We seek the biaxial strain in the (001) plane that brings the in-plane stress of Co2Pt2Si3Ge (Pm) to -8.7 GPa. The tolerance is 0.8 GPa. Calculations use PBEsol in VASP. Calculations are available only at -2.4, -1.2, +1.2 and +2.4 %.

Run one uses +2.4 % and gives 7.2 GPa.

Because more stretching needs more tensile stress, a result that is too high points to -1.2 %. That setting gives -4.2 GPa.

Drawing a straight line through the last two results points to about -2.6 %. At the nearest setting, -2.4 %, the result is -8.8 GPa.

It matches the target of -8.7 GPa within the tolerance. No further runs are needed.